For Zn4TeSe2S (Cm), we want a transverse strain of -0.7 % (within 0.1 %) and ask which strain along [010] under uniaxial stress gives it. Calculations with PBEsol in Quantum ESPRESSO 7.5 were used to find out. Our choice was restricted to the settings we could actually run, which were -2.4, -1.2, +1.2 and +2.4 %.

At -1.2 %, the result is 0.3 %. So far the value is too high. We know that a crystal that is stretched in one direction usually shrinks across it, so the next step was +2.4 %, which gave -0.7 %. This is close enough to -0.7 %, and we are done after two runs.